Screening films that contain aluminium for a target electron affinity

This memo reports a search among 12 films that contain aluminium for one with an electron affinity of 3.390 eV, to within 0.090 eV. Candidates are calculated one after another with PBE0@PBE using GPAW 26.7.0. Structures used here had been relaxed beforehand with PBE.

Below are the candidates with their band gap, obtained in earlier calculations.

```
candidate       crystal structure                     film  band gap (eV)
AlB2N3(100)                 I-4m2                    6.8 Å           3.57
AlPO4(100)                    I-4                    5.1 Å           8.26
YAlO3(11-20)                 R-3c                   10.6 Å           6.38
InAlN2(010)                Pmc2_1                   11.6 Å           2.66
GaAlAs2(11-20)                  –  10 Å, As at the surface           2.08
Al3BP4(010)                    Cm                    3.7 Å           3.25
GaAlSb2(11-20)                R3m                    4.4 Å           2.40
AlGaWO6(100)              P-42_1m                    4.6 Å           5.11
Al2BN3(100)                Cmc2_1                    8.9 Å           4.60
AlP(10-10)               wurtzite                    6.7 Å           3.28
AlGaInAs3(010)               Imm2                   10.4 Å           2.09
Al5Sb2As3(110)                  –  10 Å, Sb at the surface           1.47
```

Guided by earlier results for films that contain aluminium, where a larger band gap mostly came with a smaller electron affinity, the search picks candidates accordingly.

First up is Al5Sb2As3(110), at 3.989 eV. Next, InAlN2(010), picked for its larger band gap of 2.66 eV because the last value was too high. It returns 3.682 eV. From the last two results, a linear estimate calls for a band gap of roughly 3.79 eV. Next is AlB2N3(100), with 3.57 eV, returning 3.274 eV. A straight line through the last two results puts the target at a band gap of about 3.31 eV. Of the remaining candidates, AlP(10-10) comes nearest (3.28 eV), and it gives 3.317 eV. Since this crystal fits, the search stops after four runs.